We looked for the biaxial strain in the (0001) plane at which the minimum direct gap of YGa3O6 (R3) comes to 2.92 eV, allowing a tolerance of 0.01 eV. Each run used PBE in SIESTA. Bear in mind that we can only look at -3, -2, -1 and 0 %, since those are the settings for which runs can be done here.

The search begins at 0 %, which gives 2.78 eV.

The first run sat at one end of the available settings and its value came out too low. That leaves only the settings on one side, so the next run uses −1 %, which gives 2.92 eV.

The search is finished: the result lies within the tolerance, reached in two runs.